# Finding the biaxial strain in the (111) plane at which Ni2AgSn (Heusler) reaches the wanted volume per atom

Using PBE in the unnamed code, we search for the biaxial strain in the (111) plane at which the volume per atom of Ni2AgSn (Heusler) equals 15.32 Å³ within 0.02 Å³. Only the settings 0, +0.8, +1.6 and +2.4 % are available for runs.

Starting at +0.8 % gives 14.99 Å³.
So far the result is too low, and stretching a crystal usually gives it more volume. The search therefore moves to +2.4 %, giving 15.32 Å³.
That lies within tolerance of the target of 15.32 Å³. The search ends after two runs.